Matching a target minimum direct gap within a set of crystals of three elements

We sought, among 10 crystals of three elements, one with a minimum direct gap of 1.702 eV, within 0.200 eV. The minimum direct gap was calculated for one candidate at a time, using PBE+D3+SOC in GPAW 26.7.0. All calculations were performed on structures relaxed beforehand with PBEsol. The table below lists the known mean atomic mass of each candidate.

```
candidate     structure  mean atomic mass (u)
SrBrF            P4/nmm                  62.2
Ga4As3P              Cm                  66.8
LaOF             P4/nmm                  58.0
Zn2SeS             P3m1                  60.4
GaAlAs2            P3m1                  61.6
Ga2AsP            P-4m2                  61.3
LaOF       half-Heusler                  58.0
GaAlN2             P3m1                  31.2
LaOF               R-3m                  58.0
Cd2SeS             P3m1                  84.0
```

Guided by earlier results for crystals of three elements, candidates were chosen on the basis that a higher mean atomic mass mostly goes with a smaller minimum direct gap among them.

We began with SrBrF, whose minimum direct gap comes out as 5.004 eV. Being too high, the value calls for a higher mean atomic mass. For Cd2SeS, with 84.0 u, the result is 0.568 eV. The result falls short of the target. Moving to a lower mean atomic mass, we calculated Ga4As3P (66.8 u) and obtained 0.714 eV. With the results in hand and the search rule applied, the wanted crystal is expected to have a mean atomic mass between 62.2 u and 66.8 u. Among the candidates not yet tried, none lies in that range, and the search therefore ends here. The closest value was found for Ga4As3P, namely 0.714 eV.